Using PBEsol in GPAW, we look for the biaxial strain in the (001) plane at which the density of Rb2Zn3GeAs4 (C222) equals 4.98 g/cm³ to within 0.01 g/cm³. Keep in mind that calculations can be run only at -2, -1, 0, +1 and +2 %, so the answer has to be one of these settings.

The first run, at 0 %, gives 5.10 g/cm³. The result so far is too high, and stretching a crystal usually lowers its density. On that basis the search continues with +1 %, which returns 5.04 g/cm³. A straight line through the last two runs reaches the target at about +2.0 %. The nearest available setting is +2 %, which gives 4.98 g/cm³. This is within the tolerance, so the search ends here.